The task is to bring the electronic permittivity of Mg3ZnO4 (P4/mmm) to 3.593, within 0.008, by changing the pressure. Each run is a PBEsol calculation in VASP. Only a fixed set of settings can be used. These are 0, 5, 10 and 20 GPa.

We begin with 0 GPa and obtain 3.663. We started at an extreme setting. The value there is too high. This leaves settings on one side only. Next comes 10 GPa, with a result of 3.569. The target lies between the results at 0 GPa and 10 GPa. So we try 5 GPa, which lies between them. It gives 3.611. There is no setting between 5 GPa and 10 GPa. The target, 3.593, falls between their results, but neither is close enough. The best we can do is 5 GPa, which gives 3.611. If the value changed linearly between the two, it would reach the target at about 7.1 GPa.